Among 10 crystals of space group Cm, one with a maximum zone-centre phonon frequency without LO shift of 512 cm⁻¹ (tolerance 1 cm⁻¹) is wanted. Candidates are calculated singly with Tersoff in LAMMPS.

Known values of mean nearest-neighbour distance from earlier calculations are collected here for all candidates.

\begin{tabular}{lr}
\hline
candidate & mean nearest-neighbour distance (Å) \\
\hline
Si7Ge & 2.3562 \\
Si9Ge & 2.3557 \\
Si11Ge & 2.3545 \\
Si5Ge3 & 2.3754 \\
SiGe11 & 2.4324 \\
Si9Ge5 & 2.3719 \\
Si7Ge3 & 2.3670 \\
Si13Ge & 2.3543 \\
Si5Ge7 & 2.3939 \\
Si7Ge5 & 2.3748 \\
\hline
\end{tabular}

In earlier results for crystals of space group Cm, the maximum zone-centre phonon frequency without LO shift is mostly lower where the mean nearest-neighbour distance is larger. The search relies on this within these crystals.

First, Si5Ge7 is calculated, giving a maximum zone-centre phonon frequency without LO shift of 504 cm⁻¹. That is too low, so a crystal with a smaller mean nearest-neighbour distance comes next: Si5Ge3, with a mean nearest-neighbour distance of 2.3754 Å. It gives 512 cm⁻¹. This crystal matches the target of 512 cm⁻¹, and the search ends after two runs.